The question here is at which shear strain between [0001] and [1-100] the mean nearest-neighbour distance of Ge (P6_3/mmc) reaches 2.4479 Å, within 0.0005 Å. Calculations with r2SCAN in VASP are used to answer it. The available settings are limited to 0, +1.5, +3 and +4.5 %, and no runs are possible between or beyond them.

At 0 %, the first calculation gives 2.4515 Å. The starting setting sat at the edge of what is available, and the value it produced is too high. That leaves only settings on one side. Running +3 % next gives 2.4444 Å.

From the last two runs, a linear estimate places the target near +1.5 %. The run at +1.5 %, the nearest available setting, gives 2.4478 Å. That is within the accepted range of the target, so the search finishes here.

All of the runs described above appear in the table below, listed in order of execution.

| strain (%) | mean nearest-neighbour distance (Å) |
|---|---|
| 0 | 2.4515 |
| 3 | 2.4444 |
| 1.5 | 2.4478 |